# Choice of the pressure for a prescribed lattice parameter c of Si4Ge3Sn2C3 (P3m1)

Objective: the pressure at which Si4Ge3Sn2C3 (P3m1) has a lattice parameter c of 23.30 Å, to within 0.03 Å. Method: rev-vdW-DF2 as implemented in VASP 6.6.1. Calculations are available only at the following settings: 0, 1, 2 and 4 GPa.

The search starts at 0 GPa, giving 23.47 Å.

It is known that pressure usually shortens the lattice parameters. As the value so far is too high, the search moves to 2 GPa, which gives 23.15 Å.

Taking the last two results as linear gives about 1.1 GPa for the target. The nearest available setting is 1 GPa, with 23.30 Å.

The target of 23.30 Å is thus reached within tolerance after three runs.